## Which of the crystals that contain aluminium meets the effective hole mass requirement

Out of 10 crystals that contain aluminium, one with an effective hole mass of 1.592 mₑ is wanted, within 0.060 mₑ. The effective hole mass of each candidate is calculated separately, with PBEsol in GPAW 26.7.0. The structures used here come from an earlier relaxation with LDA. Previous calculations provide the band gap for all candidates, summarised here.

| candidate | band gap (eV) |
|---|---|
| Al3SbAsP (Imm2) | 1.01 |
| AlGaO3 (R32) | 4.33 |
| AlGa6InAs8 (I-42m) | 0.68 |
| LuAlO3 (R32) | 4.18 |
| LuAl2GaO6 (R3) | 4.38 |
| Al3Ga3As5P (P3m1) | 1.18 |
| ScAl2InAs4 (P3m1) | 0.55 |
| Al3GaSbAs3 (Cm) | 0.85 |
| YScAl2N4 (P2/m) | 0.50 |
| Al3In3As5P (P3m1) | 0.62 |

Earlier results for crystals that contain aluminium show that those with a larger band gap mostly have a larger effective hole mass. This guides the choice of candidates.

A first calculation for Al3GaSbAs3 gives an effective hole mass of 0.186 mₑ. Since the value is too low, the next choice is LuAlO3, with a larger band gap of 4.18 eV. The result is 1.625 mₑ. With 1.625 mₑ, LuAlO3 meets the target of 1.592 mₑ. This took two runs.